**Finding the pressure that gives ZnTe (zinc blende) a chosen change in volume per atom**

The task is to find the pressure at which ZnTe (zinc blende) has a change in volume per atom of −3.041 %, to within 0.200 %. The calculations use PBEsol in VASP. Only the following settings are available for runs: 0.5, 1, 1.5 and 2 GPa.

The first run, at 2 GPa, gives −3.518 %. An initial calculation at the limit of the range gave a value below the target. Only settings in one direction are therefore left, and 1 GPa follows with −1.843 %.

If the value changes linearly, the target lies at about 1.72 GPa. So we take 1.5 GPa, the nearest setting, and find −2.703 %. The available settings 1.5 GPa and 2 GPa are neighbours, and the target of −3.041 % lies between their results, yet neither result is within the tolerance. The closest of the two is 1.5 GPa, with −2.703 %. A straight line between the two results reaches the target at about 1.71 GPa.